Using PBEsol in VASP, I searched for the pressure at which Cu3Pd (P4/mmm) has a mean nearest-neighbour distance of 2.573 Å, within 0.001 Å. I can only run the calculation at the following settings: 0, 1.5, 3 and 4.5 GPa.

I started at 0 GPa, which gives 2.580 Å. So far the value is too high. Since pressure usually brings the atoms closer together, I moved to 3 GPa, which gives 2.567 Å.

Taking the last two runs and joining them by a straight line gives about 1.6 GPa for the target. Running 1.5 GPa, the closest available, gives 2.573 Å. That result lies close enough to the target of 2.573 Å, and the search stops after three runs.